### Looking through crystals of space group P-3m1 for a given density

The question is which of 14 crystals of space group P-3m1 has a density of 10.117 g/cm³, within 0.200 g/cm³. I calculated the density for one candidate at a time, with PBE in VASP.

Each candidate's mean atomic mass is already available. I list them below.

```
candidate   mean atomic mass (u)
Ti2AlGa3O9                  31.7
La2YAl3O9                   39.4
Zr2TaC3                     66.6
Sn3Se2S                     91.0
Nb2AlAsS4                   52.0
GaInFe2O6                   39.2
In3Te2S                    105.3
Mg2PbSe3                    82.1
Na3ICl2                     44.5
Hf4Al2CN                    99.2
Nb4CS2N                     57.7
Ga2O3                       37.5
SiGeO4                      27.5
Ba2ZrHfS6                   73.7
```

Earlier results for crystals of space group P-3m1 show that those with a higher mean atomic mass mostly have a higher density. I used that to choose among the candidates.

1. Ga2O3 came first. Its density is 5.297 g/cm³.
2. The value is too low. Next came Hf4Al2CN, with a higher mean atomic mass of 99.2 u. That gives 10.156 g/cm³.

That settles it, after two runs in total.